### GaAlAs2 (R3m): setting the density by means of the biaxial strain in the (0001) plane

To determine the biaxial strain in the (0001) plane at which GaAlAs2 (R3m) attains a density of 4.45 g/cm³, within 0.01 g/cm³, a series of MACE-MPA-0 calculations was carried out in MACE 0.3.16. Only the settings -2.4, -1.6, -0.8 and 0 % can be examined, as the runs are restricted to these values.

Starting at −0.8 %, the calculation gives 4.40 g/cm³.

Because stretching a crystal usually lowers its density, a result that is too low points to the side of the range where −2.4 % lies, and the run at that setting gave 4.50 g/cm³.

Drawing a straight line through the last two points suggests a setting of about −1.60 %. The calculation at −1.6 %, the nearest possible value, gives 4.45 g/cm³.

This lies within the tolerance, and the search ended there.